The task is to find, among 9 indium-doped crystals, one whose substitution energy is 4.7 eV within 0.2 eV. Calculations use PBEsol in VASP, one crystal at a time.

The table lists the distance to the site's neighbours of every candidate, taken from earlier calculations.

```
candidate   crystal structure                      defect  mean distance to neighbours (Å)
HfSn3O8                  P2/m  In-doped, cell of 24 atoms                             2.15
GeSnO4                P-42_1m  In-doped, cell of 24 atoms                             2.12
TiSi2                    Cmcm  In-doped, cell of 30 atoms                             2.81
AlGa2Sb2As               P2_1  In-doped, cell of 24 atoms                             2.76
Si3Ge2SnN8                 C2  In-doped, cell of 28 atoms                             2.08
AlBN2                   P-4m2  In-doped, cell of 32 atoms                             2.03
NbMoN2                  P-6m2  In-doped, cell of 36 atoms                             2.27
MgO                  wurtzite  In-doped, cell of 36 atoms                             2.14
NaCdP                  P6_3mc  In-doped, cell of 24 atoms                             2.60
```

Among indium-doped crystals, a larger distance to the site's neighbours has mostly gone with a lower substitution energy in earlier results, and the choice follows this.

1. First: In-doped MgO, with a substitution energy of 3.9 eV.
2. Too low. Next comes In-doped Si3Ge2SnN8, with a smaller distance to the site's neighbours of 2.08 Å, giving 4.7 eV.

This crystal is the one looked for, found after two runs.